This search goes through 12 crystals of space group P4/mmm, calculating the density of states near the Fermi level of each in turn with PBEsol in Quantum ESPRESSO, until one reaches 1.36 states/eV per atom within 0.05 states/eV per atom.

Earlier calculations give the mean nearest-neighbour distance of each candidate:

```json
[
  {"candidate": "TaNbCN", "mean nearest-neighbour distance (Å)": 2.202},
  {"candidate": "NiRuGe2", "mean nearest-neighbour distance (Å)": 2.548},
  {"candidate": "ZrHfC2", "mean nearest-neighbour distance (Å)": 2.319},
  {"candidate": "La6ZnPbC2", "mean nearest-neighbour distance (Å)": 2.776},
  {"candidate": "MgNbC2", "mean nearest-neighbour distance (Å)": 2.214},
  {"candidate": "Hf2NiRu", "mean nearest-neighbour distance (Å)": 2.743},
  {"candidate": "La6AlSb", "mean nearest-neighbour distance (Å)": 3.454},
  {"candidate": "Sr2TiZnO6", "mean nearest-neighbour distance (Å)": 2.094},
  {"candidate": "Ba2ZrTaO6", "mean nearest-neighbour distance (Å)": 2.218},
  {"candidate": "La6AlSn", "mean nearest-neighbour distance (Å)": 3.459},
  {"candidate": "MnFePd6", "mean nearest-neighbour distance (Å)": 2.702},
  {"candidate": "FePt", "mean nearest-neighbour distance (Å)": 2.657}
]
```

Guiding the choice is a trend from earlier results for crystals of space group P4/mmm: those with a larger mean nearest-neighbour distance mostly have a higher density of states near the Fermi level.

With Hf2NiRu as the starting point, the result is 0.69 states/eV per atom. Below target, so the search moves to a larger mean nearest-neighbour distance: La6AlSn at 3.459 Å gives 1.37 states/eV per atom. Target reached: La6AlSn gives 1.37 states/eV per atom, close enough to 1.36 states/eV per atom, after two runs in all.